**Matching a target mean nearest-neighbour distance within crystals of space group Cmcm**

Target: a mean nearest-neighbour distance of 2.433 Å, within 0.040 Å, among 10 crystals of space group Cmcm. Candidates are computed in turn with vdW-DF-cx in SIESTA 5.4.2.

Known mean atomic mass of the candidates:

```
candidate  mean atomic mass (u)
LiNbSe2O7                    34
CsYHgSe3                    110
TaNbO5                       51
TiSi2                        35
TaNbSe5                      96
NaNbSe2O7                    35
ZrSi2                        49
Ti2NbN3                      38
PbSe                        143
Au2PbP2                     133
```

Among crystals of space group Cmcm, those whose mean atomic mass is higher have mostly shown a larger mean nearest-neighbour distance in earlier results. The search uses this as a guide.

1. PbSe comes first. Its mean nearest-neighbour distance is 2.871 Å.
2. This is too high. The next candidate should have a lower mean atomic mass. TaNbSe5, at 96 u, gives 2.437 Å.

This is the crystal that was wanted, and the search ends.